For AlN (rock salt), we look for the pressure that gives a band gap of 4.36 eV, accepting a deviation of 0.02 eV. The runs are done with the unnamed plane-wave code at the PBE level. For this question, only the settings -2, -1, 0, 0.3, 0.7, 1.5, 3, 5, 7.5 and 10 GPa are open to us in the runs.

The starting point is 0 GPa, with a result of 4.44 eV.
Too high. To learn the direction, we make a second run at -1 GPa, which yields 4.40 eV.
A straight line through the last two runs reaches the target at about -2.00 GPa. The nearest available setting is -2 GPa, which gives 4.36 eV.
With this, the target of 4.36 eV is met within the tolerance, and the search stops.

The following table summarises the runs in the sequence in which they were performed.

```
pressure (GPa),band gap (eV)
0,4.44
-1,4.40
-2,4.36
```